The search covers 9 crystals of space group P2_1/m that contain nitrogen and stops at one whose maximum zone-centre phonon frequency without LO shift is 670 cm⁻¹, within 9 cm⁻¹. Calculations use MACE-MPA-0 in MACE, one candidate per run.

For each candidate, the mean nearest-neighbour distance is already known from earlier calculations:

```
candidate  mean nearest-neighbour distance (Å)
Zr2HfN3                                  2.258
ZrHfCN                                   2.290
Ge2SnN4                                  1.875
Ti3CN2                                   2.112
GeSn2N4                                  1.932
Si2CN4                                   1.585
ZrHfNbN3                                 2.220
Nb2Cr2CN                                 2.029
Hf2GeN4                                  1.953
```

The choice of candidate follows a trend from earlier results for crystals of space group P2_1/m that contain nitrogen: where the mean nearest-neighbour distance is larger, the maximum zone-centre phonon frequency without LO shift is mostly lower. The first candidate is Nb2Cr2CN, with a maximum zone-centre phonon frequency without LO shift of 613 cm⁻¹. Too low. The next candidate, GeSn2N4, has a smaller mean nearest-neighbour distance of 1.932 Å and gives 747 cm⁻¹. The last two results define a straight line that meets the target at a mean nearest-neighbour distance of about 1.988 Å. The nearest remaining candidate, Hf2GeN4 at 1.953 Å, yields 674 cm⁻¹. The target is met by Hf2GeN4, at 674 cm⁻¹, after three runs.